This search looks for the pressure at which the band gap of ZnSnS2 (P-6m2) comes to 0.361 eV, within 0.020 eV, using rev-vdW-DF2 in Quantum ESPRESSO 7.5. We can run calculations only at 0, 0.5, 1 and 1.5 GPa.

The search begins at 0 GPa, with a result of 0.489 eV. The first run uses a setting at the end of the available range and gives a value that is too high. Only settings on one side remain, so the next run uses 1 GPa, which gives 0.243 eV.

A straight line through the last two runs reaches the target at about 0.52 GPa. The nearest available setting is 0.5 GPa, which gives 0.354 eV. The result matches the target of 0.361 eV within the tolerance, and the search stops after three runs.

The following table collects every run from this report in the order of execution.

```
pressure (GPa)  band gap (eV)
0                       0.489
1                       0.243
0.5                     0.354
```